The task is to find the share of Te replaced by Se giving Li2YSbTe4 (P2/m) a volume per atom of 22.4 Å³, to within 0.3 Å³. Runs are done with PET-OMAD-S in UPET. Calculations can be run at 0, 25, 50, 75 and 100 % and at no other settings.

The first result, at 25 %, is 26.3 Å³. The value is too high. With one run the direction is unknown, so we try 50 %, which gives 25.2 Å³. The last step went the right way but not far enough, so the next run is at 75 %, further on. It gives 23.7 Å³. A straight line through the last two runs reaches the target at about 97 %. The nearest available setting, 100 %, gives 22.4 Å³. This is within tolerance of the target, so the search ends.